# A crystal with a chosen ionisation energy among films that contain silicon

Which of 9 films that contain silicon has an ionisation energy of 4.497 eV, within 0.070 eV? Each candidate is calculated in turn. The calculations use PBEsol in VASP 6.6.1. Each candidate already has a calculated band gap. The values are as follows.

| candidate | crystal structure | film | band gap (eV) |
|---|---|---|---|
| SiGe2Sn(110) | I-42d | 8.2 Å, H-capped | 1.05 |
| HfSiO4(100) | Pmn2_1 | 7.5 Å | 3.41 |
| Cu2SiSeS2(010) | Imm2 | 22.0 Å | 0.33 |
| Si5Ge(010) | Imm2 | 11.6 Å, H-capped | 0.83 |
| Si5Ge2C3(100) | C2 | 11.4 Å | 0.30 |
| Si4GeSn(010) | Imm2 | 4.0 Å, H-capped | 1.48 |
| SiGe4(001) | C2/m | 8.5 Å, H-capped | 1.29 |
| Si2As2O(010) | Cmc2_1 | 12.6 Å | 0.51 |
| SnSiO4(110) | C222_1 | 15.3 Å | 2.55 |

Among films that contain silicon, a larger band gap mostly goes with a higher ionisation energy. Earlier results show this. The choice of candidate follows from it.

The first candidate is HfSiO4(100). Its ionisation energy comes out at 6.207 eV. Too high. The next pick is Si4GeSn(010), whose band gap is smaller, at 1.48 eV. The result is 4.760 eV. The last two results define a straight line. It reaches the target at a band gap of roughly 1.13 eV. SiGe2Sn(110), at 1.05 eV, is the nearest remaining crystal. It yields 4.528 eV. The match is found. The search ends here, after three runs.